# Searching crystals of space group P3m1 that contain sulfur for a crystal with a given band gap

For 12 crystals of space group P3m1 that contain sulfur, the band gap is calculated with r2SCAN in the unnamed plane-wave code, candidate by candidate, until one reaches 3.39 eV within 0.10 eV.

The known mean atomic mass of the candidates is as follows.

```
candidate     mean atomic mass (u)
Ca3SiS                       36.08
Mg4TeSe2S                    51.85
Zn2Cd2TeSe2S                 84.15
Mg8Se3S5                     36.98
CuInS2                       60.62
Cd4Hg2SeS5                   90.84
Ni3Cu3Se5S                   66.14
Mg3SeS2                      36.00
BeCd5Se3S3                   75.35
Hg6SeS5                     120.23
Zn5HgTe5S                    99.80
ScAgS2                       54.24
```

Among crystals of space group P3m1 that contain sulfur, a higher mean atomic mass mostly goes with a smaller band gap, according to earlier results. This guides the choice of candidates. Calculation of Cd4Hg2SeS5 comes first and gives 0.59 eV. Too low. The next candidate, Ca3SiS, has a lower mean atomic mass of 36.08 u and gives 1.08 eV. With the value too low, Mg3SeS2 follows, with a lower mean atomic mass of 36.00 u. It yields 3.40 eV. That is within the tolerance, which ends the search with this crystal.